# Biaxial strain in the (001) plane needed for the target minimum direct gap of FeF2 (rutile)

Using r2SCAN in GPAW, we search for the biaxial strain in the (001) plane at which the minimum direct gap of FeF2 (rutile) equals 1.292 eV within 0.008 eV. Calculations can be run at -1, 0, +1 and +2 % and at no other settings.

At 0 %, the first run gives 1.235 eV. This is too low, and one run does not show which way to go, so a second run follows at +1 %. It gives 1.179 eV.

A linear estimate from the last two runs puts the target near -1.0 %. We run at -1 %, the closest available setting, and get 1.296 eV. The target, 1.292 eV, is met within tolerance. Search complete.